# Locating the biaxial strain in the (001) plane at which YCr5Fe7 (Imm2) attains a required net spin moment per atom

To identify the biaxial strain in the (001) plane giving a net spin moment per atom of 0.49 μB (tolerance 0.01 μB) for YCr5Fe7 (Imm2), we performed PBEsol calculations in VASP at several settings. Runs are available at -2, -1, 0, +1 and +2 % and at no other settings.

The initial setting of −2 % results in 0.47 μB. Since the first run was made at an extreme setting and the value obtained was too low, the remaining settings all lie on one side. Of these, 0 % is the next, and it gives 0.52 μB. A straight line through the last two runs reaches the target at about −1.2 %. The nearest available setting is −1 %, which gives 0.49 μB. This meets the target within the tolerance, and the search is therefore complete.